## Locating a wanted effective hole mass among crystals of two elements

The task in this entry is to find, among 10 crystals of two elements, one whose effective hole mass is 0.246 mₑ within 0.030 mₑ. Each candidate is calculated separately with r2SCAN+D3(BJ) in GPAW. Earlier calculations give the following values of band gap for the candidates.

| candidate | band gap (eV) |
|---|---|
| InTe (P-6m2) | 0.8 |
| WS2 (R3m) | 1.2 |
| Mg2Si (antifluorite) | 0.4 |
| PbI2 (CdI2 type) | 2.6 |
| HgS (Pnma) | 1.8 |
| AgCl (rock salt) | 1.4 |
| GaTe (R3m) | 0.6 |
| SnSe2 (Ibam) | 1.6 |
| SiBr4 (P2_1/c) | 4.7 |
| Li2S (antifluorite) | 3.9 |

The choice is guided by a trend seen earlier for crystals of two elements. Where the band gap is larger, the effective hole mass is mostly larger as well.

For SiBr4, the first candidate, the result is 2.516 mₑ. Too high. I therefore pick Mg2Si, whose band gap is smaller at 0.4 eV, and obtain 0.264 mₑ. This crystal fits 0.246 mₑ, and it ends the search after two runs.